## The electron affinity of films that contain phosphorus: looking for a target value

The question in this section is which of 15 films that contain phosphorus has an electron affinity of 3.891 eV, to within 0.080 eV. The electron affinity was calculated one candidate at a time with PBEsol in VASP. For each of the candidates, the band gap is known from previous calculations. These values are given below.

| candidate | crystal structure | film | band gap (eV) |
|---|---|---|---|
| Al4InSb4P(100) | I-4 | 19.2 Å | 0.689 |
| In3SbP2(100) | I-4m2 | 10.8 Å | 0.548 |
| GaIn4As4P(11-20) | R3m | 8.4 Å | 1.000 |
| GaIn2P3(010) | Imm2 | 12.1 Å | 1.129 |
| Al3GaInP5(11-20) | R3m | 5.9 Å | 0.466 |
| NaZnP(100) | P4/nmm | 10.0 Å | 0.589 |
| Zn7Al7As2P5S7(11-20) | – | 13 Å, As at the surface | 1.671 |
| LiMnPO4(100) | I-4 | 9.7 Å | 1.588 |
| BeSnP2(110) | I-42d | 5.7 Å | 0.155 |
| In6SbAs2P3(10-10) | P31m | 19.2 Å | 0.511 |
| Al4AsP3(11-20) | R3m | 7.8 Å | 1.204 |
| Al6As5P(010) | Cm | 6.0 Å | 0.290 |
| BaSrPI(11-20) | R3m | 9.2 Å | 1.306 |
| AlGa2As2P(010) | Cm | 5.9 Å | 0.228 |
| AlGa4As3P2(11-20) | R3m | 7.9 Å | 1.003 |

For films that contain phosphorus, earlier results suggest that a larger band gap usually goes with a smaller electron affinity. This trend helped to decide which candidate to try next.

First, Al6As5P(010) was calculated, and the result is 5.161 eV. The value is above the target, so the next candidate has a larger band gap. This is AlGa4As3P2(11-20) (1.003 eV), which gives 4.186 eV. A linear estimate based on the last two results suggests a band gap of about 1.219 eV. Of the remaining crystals, Al4AsP3(11-20) (1.204 eV) lies nearest to this, and its result is 4.451 eV. The result for Al4AsP3(11-20) moved away from the target, against the rule of thumb, so the band gap is clearly not all that matters. The search continues below. Since the result is too high, I moved to LiMnPO4(100), whose band gap is larger at 1.588 eV, and this gives 3.927 eV. This lies close enough to the target of 3.891 eV, so the search ended with this crystal after four runs.